**Screening single layers for a target electron affinity**

Which of 13 single layers has an electron affinity of 3.70 eV, within 0.10 eV? I calculate the electron affinity with HSE06@PBE in GPAW, one candidate at a time. The geometries come from a prior relaxation carried out with PBE+D3(BJ).

Earlier calculations provide the band gap for all candidates, as follows.

| candidate | band gap (eV) |
|---|---|
| HgSO4 | 4.1 |
| AsPS3 | 3.0 |
| Ta2Se5 | 1.6 |
| CaPb3I8 | 3.5 |
| HfSe2 | 1.3 |
| Ga3SeS2 | 3.1 |
| ZnSnBr6 | 3.1 |
| NbAlBr2N2 | 2.4 |
| MgBr2 | 6.0 |
| SrH4O3 | 6.1 |
| ZrHfSe3S | 1.4 |
| Hf3TeSe5 | 1.1 |
| SI2O6 | 3.3 |

Earlier results for single layers show that those with a larger band gap mostly have a smaller value of electron affinity. I use this to choose the next candidate.

The first candidate is Ga3SeS2, with an electron affinity of 3.46 eV. The result is below the target. Next is AsPS3, with a smaller band gap of 3.0 eV, which gives 3.38 eV. With AsPS3 the result went the wrong way, which shows that the band gap is not the only factor. I carry on. Since the value is too low, a candidate with a smaller band gap is chosen. NbAlBr2N2 (2.4 eV) gives 3.76 eV. That matches the target of 3.70 eV within the tolerance, and I stop after three runs.